Protocol: setting the strain normal to the plane of Ta3S2 (Aem2) through the biaxial strain in the (100) plane

We look for the biaxial strain in the (100) plane that brings the strain normal to the plane of Ta3S2 (Aem2) to -2.601 % within 0.300 %, calculating with CHGNet 0.3.0 in the chgnet package. The possible settings for a run are limited to -3, -1.5, +1.5 and +3 %, so the answer has to be found among these values.

Starting at +1.5 %, the result is -1.145 %. The value so far is too high. Since a crystal that is stretched in a plane usually gets thinner across it, the next run moves to +3 %, which gives -2.692 %. The deviation from the target is now within the tolerance. The search therefore ends after two runs.